The target is a density of 5.03 g/cm³ for Ge3N4 (P6_3/m), with a tolerance of 0.01 g/cm³. The setting varied is biaxial strain in the (0001) plane, and each point is calculated with PET-OMat-S in UPET 0.3.1. The accessible settings are limited to -1, 0, +1 and +2 %.

A first calculation at +2 % returns 4.95 g/cm³. The value so far is too low. Since stretching a crystal usually lowers its density, the next run uses +1 %, which gives 5.03 g/cm³. With the result this close to 5.03 g/cm³, within the tolerance, no further runs are needed. The search took two runs.